The task is to find, among 15 crystals that contain oxygen, a crystal with a volume per atom of 14.89 Å³, to within 0.40 Å³. Each candidate is calculated separately with SevenNet-0 in SevenNet 0.13.0.

The mean atomic mass of every candidate is known beforehand and is shown below.

| candidate | structure | mean atomic mass (u) |
|---|---|---|
| LaClO | P4/nmm | 63.45 |
| NbSbO4 | I-4m2 | 46.44 |
| Lu3ScAl2Ga2O12 | R3 | 47.76 |
| Te2SO9 | Cmmm | 35.94 |
| ZrHfO4 | C2/m | 55.62 |
| GePbO4 | Cmmm | 57.30 |
| LaScAlBiO6 | R3 | 51.58 |
| CaZnCd2O4 | Pm | 49.28 |
| NbAlO4 | Cmmm | 30.65 |
| PbZrO3 | cubic perovskite | 69.28 |
| Nb2Pb4O9 | P-3m1 | 77.24 |
| Ca8Bi3SbO2 | Amm2 | 78.67 |
| Sr3Hf2NbO9 | P4/mmm | 57.12 |
| ZnSiO3 | R3c | 28.29 |
| TiAlBi2O6 | Amm2 | 58.88 |

A trend from earlier results guides the choice. Among crystals that contain oxygen, those whose mean atomic mass is higher mostly have a volume per atom that is larger.

The first candidate is TiAlBi2O6, which gives 12.36 Å³. Too low. To bring the value up, we move to a higher mean atomic mass. The next candidate is PbZrO3 with 69.28 u, and it gives 14.91 Å³. The result lies within the tolerance, so we have found the crystal we wanted after two runs.